## Searching among crystals of space group I-42m for a given band gap

Calculations with PBEsol in VASP 6.6.1 are used to search 15 crystals of space group I-42m for one whose band gap comes to 1.928 eV, allowing a deviation of 0.100 eV, with one candidate calculated at a time. For each of the candidates, the formation energy is known from previous calculations, as summarised in the table that follows.

| candidate | formation energy (eV/atom) |
|---|---|
| CaTi2PbO6 | −2.8229 |
| SrSc2ZrO6 | −3.3043 |
| Li3NbO4 | −2.4660 |
| LiLaSn2O6 | −2.1762 |
| Ga4Sb2AsP | −0.1915 |
| Cs2GaInSe4 | −0.9048 |
| SrCaPb2O6 | −1.7671 |
| Al3InAs4 | −0.3727 |
| Li3BiO4 | −1.5653 |
| Rb2KVO8 | −1.3883 |
| ZnCu2GeSe4 | −0.3380 |
| ZnCu2PbSe4 | −0.2937 |
| Mg2AlCuTe4 | −0.5340 |
| SrTi2SnO6 | −2.8084 |
| Cs6ZnCoCl10 | −1.6987 |

Previous results for crystals of space group I-42m suggest an opposing trend: where the formation energy is higher, the band gap is mostly smaller, and the search draws on this.

The search begins with SrTi2SnO6, whose band gap comes out as 1.158 eV. Because the value is below the target, SrSc2ZrO6 is tried next, since its formation energy of −3.3043 eV/atom is lower. It returns 2.832 eV. A linear estimate from the two latest results gives a formation energy of about −3.0365 eV/atom for the target, and CaTi2PbO6, which at −2.8229 eV/atom comes nearest among the remaining crystals, gives 1.841 eV. This is accordingly the crystal that the search set out to find.